**Search among crystals that contain nitrogen for a target Young's modulus**

The task is to find, among 12 crystals that contain nitrogen, one with a Young's modulus of 448 GPa within 10 GPa. The Young's modulus is calculated with PET-MAD-S 1.6 in UPET 0.3.1, candidate by candidate.

The table lists the volume per atom of each candidate as obtained in earlier calculations.

```
candidate   structure  volume per atom (Å³)
Zr3Hf3C4N2       P321                 12.46
AlGa3P2N2          Cm                 15.55
Zr3HfN4         P-6m2                 11.90
Ti2N             R-3m                 12.45
YScN2          P4/mmm                 13.15
ZrWMo4N6         P3m1                 10.37
BeInN          P2_1/c                 13.69
W3P2N             R32                 13.03
MgZrN2           P3m1                 12.71
WMoN2            Pnnm                  9.98
Si3Pb3N8           R3                 12.95
Hf2NbMoN4       P-6m2                 10.83
```

Earlier results show that for crystals that contain nitrogen the volume per atom and the Young's modulus mostly move in opposite directions: a larger volume per atom, a lower Young's modulus. The choice follows this rule.

We start with ZrWMo4N6. Its Young's modulus comes out as 431 GPa. This is too low, so next is a crystal with a smaller volume per atom: WMoN2, with 9.98 Å³. It gives 452 GPa. This is the crystal that was looked for, and the search ends.